A value of the biaxial strain in its plane is looked for at which the ionisation energy of SnSb2Te4 (single layer) lies within 0.02 eV of 5.11 eV. The calculations are done in VASP with PBEsol. Calculations can be run only at the following settings: -1.5, 0, +1.5 and +3 %.

First, the calculation is run at 0 %, giving 4.86 eV. Here the result lies too low. To find out which way to go, a second run is needed, and it is made at +1.5 %. A value of 5.01 eV is obtained. A straight line through the last two runs reaches the target at about +2.5 %. The nearest setting available is +3 %, where 5.10 eV is obtained. This is within the tolerance, so the search is complete.